Target: elastic constant C12 equal to 149 GPa within 4 GPa, among 9 crystals that contain aluminium. Method MACE-MPA-0, code MACE 0.3.16, one candidate per run. The formation energy of each candidate is known from earlier calculations:

| candidate | structure | formation energy (eV/atom) |
|---|---|---|
| Al2CoNi | Heusler | -0.61 |
| Hf2AlCuO6 | R3 | -2.91 |
| CaAlCdSi2 | P3m1 | -0.15 |
| NbAl5Pt2 | I4/mmm | -0.68 |
| Sc2AlGaN4 | P4/mmm | -1.18 |
| Al3NiCuPt | P3m1 | -0.62 |
| AlGa2AsP2 | I-4m2 | -0.47 |
| HfAl2CdO6 | P-3m1 | -2.76 |
| Al2Ga6As7P | P3m1 | -0.39 |

Earlier results for crystals that contain aluminium show that those with a higher formation energy mostly have a lower elastic constant C12. That guides the choice here. The first run, for Sc2AlGaN4, gives 72 GPa. Below target, so the next candidate has a lower formation energy: Hf2AlCuO6 at -2.91 eV/atom. It gives 153 GPa. That is close enough to 149 GPa to be within the tolerance, so this crystal is the one sought.